Using PBE in GPAW 26.7.0, we search for the strain along [100] under uniaxial stress that gives In2CdTe2Se2 (C2) a mean nearest-neighbour distance of 2.703 Å, within a tolerance of 0.001 Å. In this set of calculations, runs are possible at -3, -1.5, 0, +1.5 and +3 % and nowhere in between.

At 0 %, the first result is 2.708 Å. So far the result is too high. We know that stretching a crystal usually moves its atoms apart. That points us to −3 %, and this run gives 2.698 Å. From a linear estimate, the target should lie near −1.5 %. The closest setting available is −1.5 %, giving 2.703 Å. That meets the target, so we stop after three runs.